The aim is to determine the share of Mg replaced by Ca for which MgCl2 (CdI2 type) attains a density of 2.294 g/cm³, within a tolerance of 0.007 g/cm³. The calculations are carried out in the unnamed plane-wave code with PBE+D3(BJ). Calculations are available only at the following settings: 0, 25, 50, 75 and 100 %.

The search begins at 75 %, where the result is 2.263 g/cm³.

The value is too low, and one run alone does not indicate how the setting should change. A second calculation at 100 % yields 2.232 g/cm³.

A linear estimate based on the last two results places the target near 50 %. The closest setting that can be used is 50 %, and it yields 2.296 g/cm³.

The result is within the tolerance, so no further run is needed. In total, three runs were made.